**Fermi velocity target across crystals of space group P3m1**

Goal: among 9 crystals of space group P3m1, find one with a Fermi velocity of 5.23 ×10⁵ m/s, within 0.07 ×10⁵ m/s. Fermi velocity is calculated one candidate at a time with revTPSS in VASP 6.6.1. All structures were relaxed with PBEsol before these calculations. The table lists the known mean atomic mass of each candidate.

| candidate | mean atomic mass (u) |
|---|---|
| Ni2PI | 68.8 |
| Fe2CoNi | 57.3 |
| RuPbAsP | 103.5 |
| Ni2PCl | 46.0 |
| Co2NiRh | 69.9 |
| AlCoCu2 | 53.3 |
| Co2RhIr | 103.2 |
| Ni2PBr | 57.1 |
| Ni2PF | 41.8 |

Earlier results on crystals of space group P3m1 show a trend: where mean atomic mass is higher, Fermi velocity is mostly higher. Candidates are chosen with this in mind. Starting with Co2RhIr, the Fermi velocity comes out as 3.53 ×10⁵ m/s. Result too low. Next candidate RuPbAsP, mean atomic mass 103.5 u, higher than before. Result 5.26 ×10⁵ m/s. Match found after two runs: this is the crystal that was sought.